The shear strain between [11-20] and [0001] required for SrZn2P2 (P-3m1) to have a mean nearest-neighbour distance of 2.554 Å, within a tolerance of 0.001 Å, is found through a series of PET-MAD-S 1.6 calculations in UPET. Calculations are available only at the settings 0, +1.5, +3 and +4.5 %.

The first run, at 0 %, gives 2.575 Å. The value from the first run, made at the end of the available range, is too high. The search accordingly moves to the settings that remain on one side, beginning with +3 %, which gives 2.562 Å. A linear estimate from the last two results places the target near +4.8 %. The closest setting available, +4.5 %, yields 2.554 Å. This satisfies the tolerance, which concludes the search.